### Lattice parameter a of Cu2AgSn (F-43m) as a function of pressure

The aim was to find the pressure at which the lattice parameter a of Cu2AgSn (F-43m) reached 6.2299 Å, within 0.0100 Å. This was answered with PBEsol calculations in GPAW 26.7.0. The set of settings was fixed in advance at 0, 4, 8 and 16 GPa, so runs could be made at these values only.

The run at 16 GPa came first and gave 6.0722 Å.

The result up to this point was too low, and pressure usually shortens the lattice parameters. The search therefore went on with 8 GPa, which gave 6.1663 Å.

The last two runs, joined by a straight line, met the target near 2.6 GPa. The next run used 4 GPa, as near as was available, and gave 6.2233 Å.

That met the target of 6.2299 Å within the tolerance, so the search stopped.

A record of all runs, in the order in which they were performed, is given below.

```
pressure (GPa)   a (Å)
16              6.0722
8               6.1663
4               6.2233
```